Finding a crystal with a given maximum zone-centre phonon frequency without LO shift among crystals that contain silicon

This section identifies which of 13 crystals that contain silicon has a maximum zone-centre phonon frequency without LO shift of 763.25 cm⁻¹, within 20.00 cm⁻¹. We calculated candidates one by one with PBEsol in Quantum ESPRESSO. The candidates and their mean nearest-neighbour distance, taken from earlier calculations, are given below.

| candidate | mean nearest-neighbour distance (Å) |
|---|---|
| BaAlSi (P-6m2) | 2.83 |
| ZrSi (Pnma) | 2.59 |
| CaSi (Cmcm) | 2.74 |
| Mg4SiPbO8 (F-43m) | 1.90 |
| NbSiC2 (R3m) | 1.95 |
| SiGe3O8 (P2/m) | 1.84 |
| SiO2 (Fddd) | 1.62 |
| Si4PbC5 (I-4) | 1.92 |
| TiSiC2 (R3m) | 1.93 |
| YRh2Si2 (I4/mmm) | 2.52 |
| SiSe2 (I-42d) | 2.29 |
| Ti2Si3C5 (P3m1) | 1.92 |
| Si3GeO8 (Immm) | 1.78 |

We guided the choice by a trend seen in earlier results for crystals that contain silicon. Those with a larger mean nearest-neighbour distance mostly show a lower maximum zone-centre phonon frequency without LO shift. The first candidate is Ti2Si3C5. Its maximum zone-centre phonon frequency without LO shift is 851.79 cm⁻¹. To lower the result, we chose NbSiC2, whose mean nearest-neighbour distance is larger (1.95 Å). This gives 700.27 cm⁻¹. To raise the result, we chose TiSiC2, whose mean nearest-neighbour distance is smaller (1.93 Å). This gives 754.56 cm⁻¹. Its value matches 763.25 cm⁻¹ within the tolerance, so this crystal is the one we looked for.